The question here is at which share of S replaced by Se the density of CaS (rock salt) reaches 2.746 g/cm³, within 0.060 g/cm³. We answer it with PBE calculations in CP2K 2026.2. The set of settings that can be run is fixed to 0, 25, 50, 75 and 100 %.

We start at 0 % and get 2.544 g/cm³.

With the first run at the end of the range already too low, every remaining candidate lies on one side. The workflow picks 25 % and obtains 2.858 g/cm³.

Between 0 % and 25 %, two adjacent settings, the result crosses 2.746 g/cm³, but neither lands within the tolerance. The nearest result is 2.858 g/cm³, from 25 %. Interpolating linearly between them gives an estimate of about 16 %.